This search goes through 12 crystals of space group R-3m to find one whose maximum zone-centre phonon frequency without LO shift is 266.3 cm⁻¹, within 20.0 cm⁻¹. Candidates are run one at a time with PBE in Quantum ESPRESSO 7.5.

The table below lists the mean nearest-neighbour distance of every candidate, as known from earlier calculations.

```
candidate  mean nearest-neighbour distance (Å)
KAsO2                                     2.36
MgZnSe2                                   2.70
Pb2TeS                                    3.09
MgCdS2                                    2.66
Al4C3                                     1.97
YGaN2                                     2.28
InAgO2                                    2.13
LaAgO2                                    2.16
KBiO2                                     2.54
Sb                                        2.95
KYF4                                      2.32
Sr2TeO                                    2.88
```

Earlier results for crystals of space group R-3m show that those with a larger mean nearest-neighbour distance mostly have a lower maximum zone-centre phonon frequency without LO shift. This guides which candidate to try next.

We start with LaAgO2, which gives 556.6 cm⁻¹. The target lies below this result, so the search continues with MgCdS2, which has a larger mean nearest-neighbour distance of 2.66 Å. It yields 273.1 cm⁻¹. Since this matches 266.3 cm⁻¹ within the tolerance, the search ends with this crystal.